For GaIn5Bi6 (P-4m2), we look for the biaxial strain in the (100) plane that brings the strain normal to the plane to 1.670 %, within 0.200 %. Each run uses PBEsol in GPAW. The runs are limited to -1.5, -0.75, +0.75 and +1.5 %, and nothing in between.

Our first try is at +0.75 %, and it comes out at -0.697 %. Right now we are too low. Here the physics helps: a crystal that is stretched in a plane usually gets thinner across it. That points us to -1.5 %, which gives 1.570 %. That falls inside the tolerance around the target, and we are done after two runs.